Calculations with PBE in VASP were used to establish the strain along [100] under uniaxial stress at which MgCd3Se4 (Amm2) attained a volume per atom of 28.83 Å³, with a tolerance of 0.03 Å³. The grid of settings comprised -3, -1.5, 0, +1.5 and +3 % only.

The first run, at 0 %, gave 29.06 Å³. Because stretching a crystal usually gives it more volume, and the result up to that point was too high, -1.5 % was chosen next. It gave 28.92 Å³. From the last two points, a linear estimate put the target at roughly -2.5 %. The closest setting, -3 %, was used next and gave 28.76 Å³. The settings -3 % and -1.5 % are neighbours, and the target of 28.83 Å³ lay between their results. Neither result fell within the tolerance, so the search ended without a match. The closest was -3 % at 28.76 Å³. A linear estimate between the two put the target near -2.3 %.

The table below lists the complete set of runs, ordered as they were carried out.

| strain (%) | volume per atom (Å³) |
|---|---|
| 0 | 29.06 |
| -1.5 | 28.92 |
| -3 | 28.76 |